Using r2SCAN calculations in VASP, one crystal at a time, we look among 16 crystals that contain mercury for a minimum direct gap of 1.27 eV, within 0.08 eV. We start from structures that had already been relaxed with PBE. Before any calculation, the mean atomic mass of all candidates is known. It is listed below.

| candidate | structure | mean atomic mass (u) |
|---|---|---|
| BaHgPbSe3 | P-6 | 130.34 |
| Cd3Hg2SeS4 | R3m | 94.56 |
| ZnHgS2 | P3m1 | 82.52 |
| HgPbS2 | R3m | 117.98 |
| Hg2PbSeS2 | P3m1 | 125.25 |
| Cu6Hg3As4S12 | R3 | 66.70 |
| ZnHgPt2F12 | P-1 | 55.26 |
| Zn3HgSe2S2 | Pmm2 | 77.35 |
| Na2HgO2 | I4/mmm | 55.71 |
| MgHgF4 | Cmmm | 50.15 |
| MgZnHgTe3 | P3m1 | 112.18 |
| Be2HgS3 | P6_3mc | 52.47 |
| Zn2HgSn3P6 | P-4m2 | 72.78 |
| HgSO4 | F-43m | 49.44 |
| Cd5HgTe6 | P3m1 | 127.35 |
| Zn4HgS5 | R3m | 62.24 |

Earlier results for crystals that contain mercury show that mean atomic mass and minimum direct gap mostly move in opposite directions, so that a higher mean atomic mass tends to go with a smaller value of minimum direct gap. We use this to guide the choice among the candidates. First we calculate MgHgF4 and obtain a minimum direct gap of 2.88 eV. The value lies above the target, so the next candidate should have a higher mean atomic mass. We take HgPbS2, with 117.98 u, and obtain 0.70 eV. A linear estimate from the last two points places the target at a mean atomic mass of roughly 100.24 u. We therefore take Cd3Hg2SeS4 (94.56 u), the nearest of those left, and obtain 0.35 eV. This time the rule of thumb fails: Cd3Hg2SeS4 lies further from the target than before, so the mean atomic mass cannot be all that counts. The search continues. We are below the target and therefore move to a lower mean atomic mass. For Zn4HgS5, at 62.24 u, we find 1.25 eV. We have therefore found the crystal we were looking for, after four runs in total.